**Finding a crystal with a set effective electron mass among crystals of three elements**

Out of 10 crystals of three elements, we want the one with an effective electron mass of 0.242 mₑ within 0.020 mₑ. The effective electron mass comes from PBE calculations in SIESTA, done candidate by candidate. Keep in mind that the geometries were taken from a PBEsol relaxation done beforehand. The following table collects the band gap of the candidates from earlier calculations.

| candidate | structure | band gap (eV) |
|---|---|---|
| Lu3AlO6 | Pm | 2.1 |
| Si5PbC6 | Cm | 0.6 |
| YNbO4 | P2/c | 3.3 |
| Hf2GeO6 | C222 | 4.4 |
| NbAsO4 | Cmmm | 0.3 |
| Sc5InN6 | C2/m | 0.5 |
| Mg3AsP | P-42m | 0.8 |
| GaAlSb2 | R3m | 0.4 |
| GaInS3 | R3c | 0.4 |
| Sc2Zn3O6 | R3m | 2.2 |

Earlier results for crystals of three elements show that those with a larger band gap mostly have a larger effective electron mass. We use this to guide the choice among the candidates. The first candidate is Hf2GeO6. Its effective electron mass comes out as 0.639 mₑ. To bring the value down we choose a smaller band gap: YNbO4 has 3.3 eV and gives 1.874 mₑ. This goes against our rule of thumb: YNbO4 took us away from the target. So the band gap is only a rough guide, and the search goes on. To bring the value down we choose a smaller band gap: NbAsO4 has 0.3 eV and gives 0.232 mₑ. That is close enough to 0.242 mₑ, and this crystal is the one we were after.